**Finding the pressure that gives TeI2 (rutile) a chosen volume per atom**

This search asks which pressure gives TeI2 (rutile) a volume per atom of 43.063 Å³, with a tolerance of 0.300 Å³. The answer comes from a series of calculations with PBE+D3(BJ) in GPAW. Only 0, 0.5, 1 and 2 GPa are available as settings for the runs, and any answer must be chosen from among them.

Our first calculation, at 0 GPa, yields 46.333 Å³.

Because the current value is too high, we need to push it the other way. Here a basic physical fact helps: pressure lowers the volume per atom. Following it, we choose 0.5 GPa and obtain 44.369 Å³.

A straight line through the last two runs reaches the target at about 0.83 GPa. The nearest setting available is 1 GPa, and it gives 42.935 Å³.

This is close enough to 43.063 Å³ to count as a match, so no further runs are needed. In total we made three runs.